# Which of the crystals with the fluorite structure meets a target maximum zone-centre phonon frequency without LO shift

Calculations with PET-MAD-S 1.6 in UPET 0.3.1 search 11 crystals with the fluorite structure for a maximum zone-centre phonon frequency without LO shift of 309.89 cm⁻¹, within 30.00 cm⁻¹, one candidate at a time. Earlier calculations give the mean nearest-neighbour distance of each candidate, as the table below lists.

<table>
<tr><th>candidate</th><th>mean nearest-neighbour distance (Å)</th></tr>
<tr><td>TiSi2</td><td>2.561</td></tr>
<tr><td>CaF2</td><td>2.361</td></tr>
<tr><td>PbF2</td><td>2.567</td></tr>
<tr><td>AuSb2</td><td>2.955</td></tr>
<tr><td>LaH2</td><td>2.457</td></tr>
<tr><td>TiO2</td><td>2.078</td></tr>
<tr><td>HfO2</td><td>2.188</td></tr>
<tr><td>AuSn2</td><td>2.919</td></tr>
<tr><td>LuH2</td><td>2.156</td></tr>
<tr><td>NiCu2</td><td>2.345</td></tr>
<tr><td>CaCl2</td><td>2.901</td></tr>
</table>

For crystals with the fluorite structure, earlier results link a larger mean nearest-neighbour distance to a lower maximum zone-centre phonon frequency without LO shift in most cases, and the search relies on this link.

The search starts with PbF2, whose maximum zone-centre phonon frequency without LO shift comes out at 252.48 cm⁻¹. To raise the result, the next candidate is TiSi2, whose mean nearest-neighbour distance of 2.561 Å is smaller. It gives 293.80 cm⁻¹. The search therefore ends with this crystal, after two runs.